### Choosing the pressure for LiZr2Hf (Pmm2) to reach a set lattice parameter a

The question here is at which pressure the lattice parameter a of LiZr2Hf (Pmm2) reaches 3.002 Å, within 0.003 Å. We answer it with PBEsol calculations in VASP. We were able to run the calculations at 0, 1.5, 3, 4.5 and 6 GPa, and at no other settings.

We begin at 0 GPa, which yields 3.016 Å.

Because pressure usually shortens the lattice parameters, a result that is too high tells us which side of the range to try next. We therefore choose 3 GPa and obtain 2.991 Å.

From a straight line through the latest two values, the target falls at roughly 1.7 GPa. Running the nearest setting, 1.5 GPa, gives 3.004 Å.

This is within the tolerance, and the search ends with three runs in total.

All runs discussed so far are summarized in the following table, listed in the sequence in which they were carried out.

```
pressure (GPa)  a (Å)
0               3.016
3               2.991
1.5             3.004
```